To find a crystal among 12 crystals of space group I4/mmm whose maximum zone-centre phonon frequency without LO shift equals 1505.9 cm⁻¹ within 20.0 cm⁻¹, we calculated the maximum zone-centre phonon frequency without LO shift candidate by candidate using rev-vdW-DF2 in CP2K.

The candidates and their mean nearest-neighbour distance, taken from earlier calculations, are summarised in the following table.

```
candidate      mean nearest-neighbour distance (Å)
V2W                                          2.625
Cs2CdSnBr2Cl4                                2.925
GaAu2                                        2.808
Pt2Mo                                        2.745
YSc2N3                                       2.223
NiCu2                                        2.505
Sr2ZnP2                                      2.545
CaN2                                         1.632
TaGe2                                        2.780
Hf2Cd                                        3.058
Cd5Te4Se                                     2.955
CdHg2                                        3.177
```

Since earlier results for crystals of space group I4/mmm show that a lower maximum zone-centre phonon frequency without LO shift is mostly found where the mean nearest-neighbour distance is larger, the search was directed accordingly. For the first candidate, YSc2N3, we obtain a maximum zone-centre phonon frequency without LO shift of 578.0 cm⁻¹. The value falls short of the target, and we therefore selected CaN2, whose mean nearest-neighbour distance of 1.632 Å is smaller. Its calculation gives 1498.7 cm⁻¹. This candidate is accordingly the crystal in question, which brought the search to an end.